## Finding the pressure that gives Rb2KNb3O9 (P3m1) the onset of strong absorption we want

Suppose we want the onset of strong absorption of Rb2KNb3O9 (P3m1) to be 3.33 eV, give or take 0.03 eV. What pressure is needed? Calculations with r2SCAN, using VASP 6.6.1, will tell us. Only the following settings are available for the runs: 0, 3, 6 and 12 GPa.

Starting at 0 GPa, we obtain 3.83 eV.

Our first run sat at one end of the range of settings, and the value it gave was too high. The only way forward is towards the other end, so we try 6 GPa next and obtain 3.55 eV.

A straight line through the last two runs reaches the target at about 10.7 GPa. The nearest setting available is 12 GPa, which gives 3.33 eV.

That is close enough to the target of 3.33 eV, and we can stop.

The table below lists every run described above, in the order in which they were carried out.

| pressure (GPa) | onset of absorption above 10 per μm (eV) |
|---|---|
| 0 | 3.83 |
| 6 | 3.55 |
| 12 | 3.33 |